The aim is to find, among 12 crystals of space group P6_222, one with a minimum optical phonon frequency of 61 cm⁻¹, to within 6 cm⁻¹. Candidates are calculated one after another with PET-OMAD-S, using UPET. The volume per atom of each candidate is known from earlier calculations:

| candidate | volume per atom (Å³) |
|---|---|
| CrSi2 | 11.6 |
| CdTe | 30.4 |
| ZnS | 17.3 |
| WSi2 | 13.3 |
| ZnTe | 25.2 |
| VSi2 | 12.4 |
| NbSi2 | 14.4 |
| TaSi2 | 14.3 |
| ZnSe | 20.2 |
| MoSi2 | 13.2 |
| MoPb2 | 21.7 |
| SrPt2Si | 19.8 |

The choice is guided by a trend seen earlier for crystals of space group P6_222. Those with a larger volume per atom mostly show a lower minimum optical phonon frequency.

The first candidate is MoSi2, with a minimum optical phonon frequency of 184 cm⁻¹.

Too high, so a larger volume per atom is wanted next. MoPb2, with 21.7 Å³, gives 40 cm⁻¹.

From the last two results, a straight line meets the target at a volume per atom of roughly 20.5 Å³. Among those left, ZnSe is nearest with 20.2 Å³, and its result is 46 cm⁻¹.

The linear estimate from the last two results is a volume per atom of about 16.4 Å³. The closest remaining candidate is ZnS (17.3 Å³). It gives 60 cm⁻¹.

The result is within the tolerance. This is the crystal we were searching for.